We search for the biaxial strain in the (100) plane that brings the in-plane stress of Sc2Ge2O7 (C2/m) to 1.734 GPa within 0.400 GPa, using rigid-ion Morse in LAMMPS 22 Jul 2025. The available runs cover -1.5, -0.75, +0.75 and +1.5 % and no settings in between.

We start at -0.75 % and obtain -1.996 GPa.

The current result is too low, and more stretching needs more tensile stress. The search therefore tries +0.75 % next and obtains 1.936 GPa.

This meets the target: +0.75 % gives 1.936 GPa, after two runs.